Among 15 crystals that contain hafnium, one with a mean nearest-neighbour distance of 2.116 Å (tolerance 0.020 Å) is sought. Each candidate is calculated in turn with PET-OMAD-S in UPET 0.3.1.

Known mean atomic mass of each candidate:

```
candidate	mean atomic mass (u)
ZrHfAlN3 (I4mm)	56.5
Hf2AgN3 (R-3m)	84.5
Hf3GaN2 (Immm)	105.5
Hf2VCN2 (Imm2)	74.7
Hf2VB6 (R-3m)	52.5
HfCu2HgSeS3 (Cm)	85.2
HfSnS4 (I-4m2)	70.9
HfNb3N4 (P-6m2)	64.2
Zr4HfTi2NbSi8 (Pm)	59.8
Hf3Ti3Mo2N4 (C2)	77.2
HfTi2B6 (R-3m)	37.7
Sr2HfTiO6 (Pmm2)	49.8
HfNb3Si2C6 (P3m1)	48.8
Hf7V (P-6m2)	162.5
ZrHf3Ti2N6 (C2/m)	67.2
```

Guide: for crystals that contain hafnium, earlier results show a larger mean nearest-neighbour distance mostly where the mean atomic mass is higher. Start with Zr4HfTi2NbSi8: 2.543 Å. Too high. Next is HfTi2B6, whose mean atomic mass is lower (37.7 u). Result: 1.973 Å. Linear estimate from the last two results: mean atomic mass about 43.2 u. Closest remaining: HfNb3Si2C6 at 48.8 u, result 1.992 Å. Too low, hence ZrHfAlN3, with mean atomic mass 56.5 u, which is higher. It gives 2.109 Å. This is the crystal sought. The search took four runs.